Search over pressure for a chosen density of SrO (rock salt)

At which pressure does the density of SrO (rock salt) come to 5.32 g/cm³, within 0.04 g/cm³? This was answered with r2SCAN calculations in GPAW. Runs were possible only at 0, 5, 10 and 20 GPa.

The first run, at 5 GPa, gave 5.23 g/cm³. The value so far was too low. Since pressure raises the density, the next run used 20 GPa, which gave 5.80 g/cm³. Since the results at 5 GPa and 20 GPa bracketed the target, 10 GPa was tried next and gave 5.44 g/cm³. No available setting satisfied the tolerance. The two neighbouring runs, 5 GPa and 10 GPa, enclosed 5.32 g/cm³ between them. The nearer result belonged to 5 GPa (5.23 g/cm³), and linear interpolation indicated about 7.1 GPa.